Target: a longitudinal speed of sound of 5.1 km/s, within 0.1 km/s, for one of 11 crystals of the CsCl type. Calculations are done one at a time with r2SCAN in GPAW. Listed here: volume per atom for every candidate, taken from earlier calculations.

| candidate | volume per atom (Å³) |
|---|---|
| GaRu | 13.5 |
| AlRh | 13.4 |
| LiPb | 22.3 |
| LaAg | 27.8 |
| MgAg | 18.1 |
| SrHg | 31.5 |
| MgAu | 17.6 |
| HfRu | 16.9 |
| AlIr | 13.5 |
| CsAu | 39.3 |
| TaNb | 18.1 |

For crystals of the CsCl type, earlier results link a larger volume per atom with a lower longitudinal speed of sound in most cases. Candidates are picked with this in mind. For LiPb, taken first, the longitudinal speed of sound is 2.6 km/s. The result is below target. Next comes GaRu, whose volume per atom is smaller at 13.5 Å³, and it gives 5.9 km/s. By a straight-line estimate the target lies at a volume per atom of about 15.6 Å³. Next is HfRu (16.9 Å³), the closest left: 5.1 km/s. Search ends at HfRu, which gives 5.1 km/s.